This search identifies, among 10 crystals that contain magnesium, a crystal whose effective hole mass equals 0.370 mₑ within 0.020 mₑ, calculating one candidate at a time (PBE, VASP 6.6.1). From earlier calculations, the candidates have the following band gaps:

| candidate | structure | band gap (eV) |
|---|---|---|
| MgZnCdHgTe4 | Aem2 | 0.6 |
| MgZn2CdSe2S2 | P-42m | 1.5 |
| MgZn3Ge2Sn2N8 | P1 | 1.0 |
| MgZnCd2Te3Se | Pm | 0.9 |
| Mg3HgTe4 | R3m | 0.7 |
| Mg3SnPb2Se6 | C2/m | 0.7 |
| MgCd2SnSe4 | Pmm2 | 0.9 |
| MgZnSiO4 | Imma | 3.0 |
| Mg5HgTe4Se2 | P3m1 | 0.7 |
| Mg3ZnTe4 | P-43m | 1.8 |

The choice is guided by earlier results for crystals that contain magnesium: those with a larger band gap mostly have a larger effective hole mass.

MgZnCd2Te3Se is tried first, with an effective hole mass of 0.221 mₑ. Too low. A larger band gap is needed, so MgZn2CdSe2S2 (band gap 1.5 eV) is calculated, giving 0.374 mₑ. The search stops here: this is the crystal sought.